We searched for the share of Ga replaced by B that brings the density of AlGa3In2As6 (Cm) to 4.899 g/cm³ within 0.006 g/cm³, using optB88-vdW in SIESTA 5.4.2. The calculations are limited to 0, 33.3, 66.7 and 100 %.

The run at 66.7 % comes first and gives 4.997 g/cm³. That is too high, and one run does not show which way to go, so a second run follows at 100 %. It gives 5.008 g/cm³. Since the last step led away from the target, a run at 0 % on the opposite side follows, yielding 4.895 g/cm³. The target, 4.899 g/cm³, is met within tolerance, and the search ends. Exactly 4.899 g/cm³ would follow at roughly 2.6 %, interpolated between runs.

The full sequence of runs is given below.

```
share replaced (%)  density (g/cm³)
66.7                          4.997
100                           5.008
0                             4.895
```